Task: find the share of Bi replaced by Sb at which the mean nearest-neighbour distance of CdSnBi2 (I-42d) reaches 2.8115 Å, within 0.0020 Å. We answer this with PBEsol calculations in VASP 6.6.1. Pick the setting from this list: 0, 25, 50, 75 and 100 %. Other values cannot be run.

At 25 %, the first run gives 2.8318 Å.

Too high. With only one run, the direction is unknown. So we try 75 % next and get 2.8114 Å.

With 2.8114 Å at 75 %, the target is met. In total we made two runs.